We search 13 films that contain sulfur for an electron affinity of 5.175 eV, within 0.070 eV. Each candidate is calculated in turn with LDA in SIESTA 5.4.2. The geometries used here come from a prior PBE relaxation. The following table gives the band gap of every candidate. The values come from earlier calculations.

```
candidate,crystal structure,film,band gap (eV)
Pb6Te2SeS3(110),P2/m,11.5 Å,0.449
SnS2(001),Fd-3m,10.5 Å,0.718
Zn3Cd2SeS4(11-20),R3m,6.0 Å,2.185
OsS2(001),Pa-3,8.5 Å,0.421
Zn3Se2S(11-20),P3m1,4.0 Å,2.839
Zn3Cd3TeSe3S2(10-10),P31m,12.6 Å,1.534
LiNbS3(11-20),R3c,6.3 Å,1.044
Zn4CdS5(100),I-4m2,3.9 Å,2.647
Li3PSe2S2(100),P-42_1m,6.2 Å,2.475
Ge4Se5S3(100),C2,5.1 Å,0.724
Cd2SeS(11-20),P3m1,4.3 Å,2.383
ZnHg2SeS2(11-20),P3m1,8.3 Å,1.179
Mg3Se2S(11-20),P3m1,4.2 Å,3.229
```

Earlier data on films that contain sulfur show a trend. A larger band gap mostly comes with a smaller electron affinity.

ZnHg2SeS2(11-20) is calculated first. The electron affinity is 4.779 eV. The result falls short of the target. We move to SnS2(001), with a smaller band gap of 0.718 eV, and get 5.429 eV. The linear estimate for the band gap is about 0.898 eV. LiNbS3(11-20) comes closest among the remaining candidates, at 1.044 eV. Result: 5.161 eV. This is the crystal sought. The search ends after three runs.